The task is to find the biaxial strain in the (100) plane giving Al3GaSb3As (Cm) a strain normal to the plane of -1.1 %, to within 0.1 %. Runs are done with LDA in SIESTA. Only the settings -2, -1, +1 and +2 % are available for runs.

The first run, at -2 %, gives 1.1 %. It is known that a crystal that is stretched in a plane usually gets thinner across it. With the value too high, the next setting is +1 %, and it gives -0.5 %.

The last two runs, joined by a straight line, point to about +2.1 %. The nearest setting available is +2 %, which gives -1.0 %. This meets the target: +2 %, with -1.0 %, after three runs.